Searching crystals of space group P4mm for a target elastic constant C11

The aim is to find, among 15 crystals of space group P4mm, one with an elastic constant C11 of 186 GPa to within 10 GPa. I compute the elastic constant C11 for one candidate at a time using PET-OMat-S in UPET 0.3.1.

For each candidate, earlier calculations provide the volume per atom, which I list below.

| candidate | volume per atom (Å³) |
|---|---|
| TaMoSi3Ge | 14.584 |
| GaCoCuRu | 12.602 |
| Fe5Co6CuPt2 | 12.073 |
| MnCoPt6 | 14.897 |
| Ti2Nb2Cu5Ag | 14.927 |
| SrHfSb2Te2 | 29.065 |
| Mn2Ni3Cu3 | 11.849 |
| Cu2Ru2SbAs | 16.447 |
| Al3NiCuIr | 13.016 |
| KIn2SbC | 28.692 |
| Na2Zn2SeC | 18.296 |
| Hf2TaWN2 | 14.205 |
| Al2CuIr | 14.104 |
| FeCoSiGe | 11.540 |
| FeCoNi2 | 11.017 |

I guide the selection by a trend seen in earlier results for crystals of space group P4mm: a larger volume per atom mostly comes with a lower elastic constant C11. For the first candidate, SrHfSb2Te2, the calculation gives 73 GPa. Since the value is too low, the next candidate should have a smaller volume per atom. I take Cu2Ru2SbAs (16.447 Å³), which yields 192 GPa. This crystal is the one sought, as its value is close enough to 186 GPa to meet the tolerance.